## Tuning the volume per atom of WMoO6 (P4/mmm) by pressure

At which pressure does the volume per atom of WMoO6 (P4/mmm) reach 13.55 Å³, within 0.03 Å³? We answer this with PBEsol calculations in VASP. Only the settings 0, 3, 6 and 12 GPa are available for runs.

We start at 12 GPa and obtain 13.10 Å³.

The value so far is too low. Since pressure lowers the volume per atom, the next run uses 3 GPa. It gives 13.54 Å³.

The deviation from the target of 13.55 Å³ is within the tolerance, so no further runs are needed.